Share of Ti replaced by Nb as a means of fixing the lattice parameter b of Ti3TaAl8 (Cm)

Target: a lattice parameter b of 7.89 Å ± 0.01 Å for Ti3TaAl8 (Cm). Parameter varied: share of Ti replaced by Nb. Method: PBEsol, VASP. The protocol allows calculations at 0, 33.3, 66.7 and 100 % and at no intermediate or further settings.

First setting: 0 %. Result: 7.94 Å. The first run used an end setting of the range and its result was too high, so only settings on one side remain. The next is 66.7 %, which gives 7.89 Å. This meets the target of 7.89 Å within the tolerance, and the search stops here.